# The change in volume per atom of Co3PdSi4 (R3) as a function of the pressure

At which pressure does the change in volume per atom of Co3PdSi4 (R3) reach -1.698 %, within 0.200 %? We answer this with a series of PBEsol calculations in VASP. Only the settings 4, 8, 12 and 16 GPa were available for the calculations, and any answer must be drawn from them.

The first run, at 16 GPa, gives -5.987 %. With the first run at a limit of the range and its value too low, the search could move in one direction only. It turned next to 8 GPa, and the result was -3.252 %. From the last two runs, a linear estimate puts the target at roughly 3.5 GPa. At 4 GPa, the closest setting available, the result is -1.702 %. That is close enough to the target of -1.698 %, and the search is complete after three runs.